# The band gap of crystals that contain sulfur and the choice of a crystal

Which of 11 crystals that contain sulfur reaches a band gap of 1.00 eV, within 0.03 eV, is settled by calculation. With HSE06@PBE in GPAW, the candidates are treated one at a time. The crystal structures had been relaxed beforehand with another method, PBE. The table below gives the mean atomic mass of each candidate, which is known beforehand.

```
candidate      structure  mean atomic mass (u)
ZnCdC2S6             R-3                 39.42
Ga4TeSeS2             Pm                 68.70
Cd3TeSeS              Cc                 95.98
CaZn2HgS4           P3m1                 62.46
Zn6Cd2Te2SeS5       Cmm2                 69.47
KSbS2               R-3m                 56.24
MgCd5Te3Se2S          Cm                 96.60
Mg2ZnCdS4             Pm                 44.33
ZnBeTeS              R3m                 58.51
ZnPbS2               R3m                 84.17
Ga4TeSe2S             Cm                 74.56
```

For crystals that contain sulfur, previous results indicate that the mean atomic mass and the band gap tend to move in opposite directions, those with a higher mean atomic mass mostly having a smaller band gap. We use this to pick candidates.

We begin with KSbS2 and obtain 1.56 eV. Since the value is too high, the next candidate is Ga4TeSe2S, with a higher mean atomic mass of 74.56 u. Its result is 1.02 eV. This crystal is therefore the one we were looking for.